Dependence of the density of Zr3MoC4 (C2/m) on strain along [001] under uniaxial stress

This section finds, by r2SCAN calculations in VASP, the strain along [001] under uniaxial stress at which the density of Zr3MoC4 (C2/m) comes within 0.009 g/cm³ of 6.892 g/cm³. Calculations are available only at 0, +1.5, +3 and +4.5 %.

The first run, at 0 %, gives 7.077 g/cm³. It is known that stretching a crystal usually lowers its density. As the value so far is too high, the search continued with +1.5 %. The result was 7.017 g/cm³. By a linear estimate from the two latest runs, the target lies at about +4.6 %. The run is made at +4.5 %, the nearest possible setting, and gives 6.896 g/cm³. This satisfies the tolerance for the target value 6.892 g/cm³, and the search ends after three runs.